Target for this search: a density of states near the Fermi level of 0.542 states/eV per atom for Re2WSnTe8 (Pm), within 0.005 states/eV per atom, set by choosing the pressure. The runs are done with PBE+D3(BJ) in GPAW. At present, the calculations can be carried out at 0, 2, 4, 6 and 8 GPa only.

Starting at 0 GPa, the calculation gives 0.625 states/eV per atom. Starting from an end setting gave a result that is too high. The search therefore proceeds in the one direction left open, to 2 GPa, where the result is 0.581 states/eV per atom.

A straight line through the last two runs reaches the target at about 3.8 GPa. The nearest available setting is 4 GPa, which gives 0.558 states/eV per atom. Using a straight line through the two latest results gives about 5.4 GPa, and the run at 6 GPa, the nearest setting, gives 0.540 states/eV per atom. With this result inside the tolerance, no further runs are needed.